# A search of crystals that contain ruthenium by Debye temperature

I used PET-MAD-S 1.6 in UPET to find which of 12 crystals that contain ruthenium reaches a Debye temperature of 329 K. The tolerance was 7 K, and each run covered one candidate.

The candidates and their known mean atomic mass:

```json
[
  {"candidate": "CuAgIrRu", "structure": "P3m1", "mean atomic mass (u)": 116},
  {"candidate": "ScRu", "structure": "CsCl type", "mean atomic mass (u)": 73},
  {"candidate": "Hf3Ru2", "structure": "P6_3/m", "mean atomic mass (u)": 148},
  {"candidate": "HfTiRu2O8", "structure": "P2/m", "mean atomic mass (u)": 46},
  {"candidate": "RuGe", "structure": "P2_13", "mean atomic mass (u)": 87},
  {"candidate": "TaAlRu", "structure": "Amm2", "mean atomic mass (u)": 103},
  {"candidate": "LaRu3B2", "structure": "P6/mmm", "mean atomic mass (u)": 77},
  {"candidate": "Ti2RuMo", "structure": "P4/mmm", "mean atomic mass (u)": 73},
  {"candidate": "RuBi2", "structure": "Pnnm", "mean atomic mass (u)": 173},
  {"candidate": "TiCu4Ru", "structure": "F-43m", "mean atomic mass (u)": 67},
  {"candidate": "TaRu3", "structure": "Cu3Au type", "mean atomic mass (u)": 121},
  {"candidate": "Ru2SiGe", "structure": "P2_1", "mean atomic mass (u)": 76}
]
```

Earlier results tell us something about crystals that contain ruthenium. When the mean atomic mass is higher, the Debye temperature is mostly lower. I relied on that.

1. I started with Ru2SiGe, which gives 382 K.
2. The value is too high. Next came TaAlRu, with a higher mean atomic mass of 103 u. That gives 367 K.
3. The last two results, on a straight line, reach the target at a mean atomic mass near 171 u. Among the candidates left, RuBi2 is nearest with 173 u. It comes out at 259 K.
4. From the last two runs, a linear estimate gives a mean atomic mass of roughly 128 u. TaRu3 has 121 u, the nearest of those left. The result is 331 K.

That settles it, after four runs in total.